Finding a target band gap among crystals that contain tellurium

The task is to find, among 13 crystals that contain tellurium, one with a band gap of 1.1 eV, to within 0.1 eV. Each candidate is calculated separately with r2SCAN in GPAW. Earlier calculations give the formation energy for every candidate, as listed below.

| candidate | formation energy (eV/atom) |
|---|---|
| Mg2BeCd2HgTe6 (Pm) | -0.6210 |
| CdSn2Pb2Te5 (P4mm) | -0.1798 |
| Pb2TeS (R-3m) | -0.5710 |
| PdPtTe2 (P-3m1) | -0.3032 |
| K6SbPTe8 (Amm2) | -0.7903 |
| Au2GeTe3 (Imm2) | -0.0437 |
| Mg6Te5Se (Cmmm) | -1.0487 |
| Sn2TeSe (P4/mmm) | -0.2952 |
| GeAs2Te2S2 (Imm2) | 0.0432 |
| PdTeSe (P3m1) | -0.3276 |
| MgSnTeSe (P3m1) | -0.6449 |
| MgZn2Al3Sb3Te3 (Cm) | -0.4808 |
| TiTeH2O6 (R-3) | -1.4909 |

Within crystals that contain tellurium, the band gap has mostly been smaller where the formation energy is higher, according to earlier results. This rule, limited to crystals that contain tellurium, steers the choice of candidates. For PdTeSe, the first candidate, the calculated band gap is 0.0 eV. The result falls short, and the next choice is K6SbPTe8, whose formation energy of -0.7903 eV/atom is lower. It yields 0.6 eV. Joining the last two results by a straight line, the target falls at a formation energy of roughly -1.1759 eV/atom. Among those left, Mg6Te5Se with -1.0487 eV/atom is nearest, and its result is 1.1 eV. This crystal is the one that was looked for, so the search ends here.